**Locating a target density for Al2GaAs3 (I-4m2) by scanning the biaxial strain in the (001) plane**

For Al2GaAs3 (I-4m2), the biaxial strain in the (001) plane giving a density of 4.039 g/cm³ within 0.009 g/cm³ is sought through PBE calculations in VASP. We considered exclusively the values -2, -1, 0, +1 and +2 %.

Initially, at -1 %, the value is 4.129 g/cm³.

The value so far is too high. Since stretching a crystal usually lowers its density, the next run uses +1 % and gives 4.040 g/cm³.

Since this matches the target of 4.039 g/cm³ within the tolerance, no further runs are needed.